At which biaxial strain in the (0001) plane does ReWMo2S8 (P-6m2) have a mean nearest-neighbour distance of 2.396 Å? Tolerance 0.001 Å. Runs use PBE+D3(BJ) in GPAW. Settings are limited to -1.2, 0, +1.2 and +2.4 %. Other values cannot be run.

Initial setting 0 %. Got 2.400 Å.

Value too high at this point. Stretching a crystal usually moves its atoms apart, so we try -1.2 % next. The run gives 2.396 Å.

That is within the tolerance. We stop here.